The aim is to find the pressure at which BaFe2As2 (I4/mmm) has a volume per atom of 17.471 Å³, within 0.200 Å³. Method: PBEsol in VASP 6.6.1. Calculations can be done at 0, 5, 10 and 20 GPa and at no other setting.

The first run, at 0 GPa, gives 18.850 Å³. The value so far is too high. Since pressure lowers the volume per atom, the next setting is 5 GPa. It gives 17.866 Å³. The last step went the right way but not far enough. At 20 GPa, further on, the result is 15.889 Å³. A linear estimate from the last two runs puts the target near 8.0 GPa. The closest setting, 10 GPa, gives 17.090 Å³. The search ends without a match. The target of 17.471 Å³ falls between the results for 5 GPa and 10 GPa, which are adjacent settings, and both miss the tolerance. 10 GPa comes closest at 17.090 Å³. Linear interpolation puts the target near 7.5 GPa.